**Searching among crystals of space group C2/m for a target effective hole mass**

This section identifies a crystal among 17 crystals of space group C2/m whose effective hole mass equals 1.7 mₑ within 0.1 mₑ. Each candidate is calculated in turn with r2SCAN in VASP. Earlier calculations provide the minimum direct gap of each candidate, listed in the following table.

```json
[
  {"candidate": "Y2Hf2O7", "minimum direct gap (eV)": 5.07},
  {"candidate": "LuYSi2O7", "minimum direct gap (eV)": 5.34},
  {"candidate": "TiO2", "minimum direct gap (eV)": 3.39},
  {"candidate": "Mg4Te2SeS", "minimum direct gap (eV)": 1.04},
  {"candidate": "MoPb2O5", "minimum direct gap (eV)": 3.30},
  {"candidate": "HfSiSn2O8", "minimum direct gap (eV)": 3.18},
  {"candidate": "YSc4N5", "minimum direct gap (eV)": 1.19},
  {"candidate": "Ti3SiO8", "minimum direct gap (eV)": 1.87},
  {"candidate": "TaZn2N3", "minimum direct gap (eV)": 1.37},
  {"candidate": "Mg2P2O7", "minimum direct gap (eV)": 6.63},
  {"candidate": "HfWO5", "minimum direct gap (eV)": 2.48},
  {"candidate": "Al4GeO8", "minimum direct gap (eV)": 4.82},
  {"candidate": "Ca2HgC3N6", "minimum direct gap (eV)": 2.14},
  {"candidate": "Ge3PbO8", "minimum direct gap (eV)": 0.99},
  {"candidate": "YInN2", "minimum direct gap (eV)": 1.84},
  {"candidate": "HfSi2GeO8", "minimum direct gap (eV)": 4.12},
  {"candidate": "YSc2InN4", "minimum direct gap (eV)": 1.63}
]
```

For crystals of space group C2/m, a larger minimum direct gap mostly goes with a larger effective hole mass in earlier results. We use this trend to choose the next candidate.

Ge3PbO8 comes first, with a calculated effective hole mass of 1.4 mₑ. A larger minimum direct gap should raise the result, so we calculate TaZn2N3, with 1.37 eV, and find 0.5 mₑ. Against expectation, the result for TaZn2N3 is further from the target, so the minimum direct gap gives only partial guidance. We keep searching. A larger minimum direct gap should raise the result, so we calculate HfSiSn2O8, with 3.18 eV, and find 1.7 mₑ. With this result inside the tolerance, the search identifies this crystal and concludes after three runs.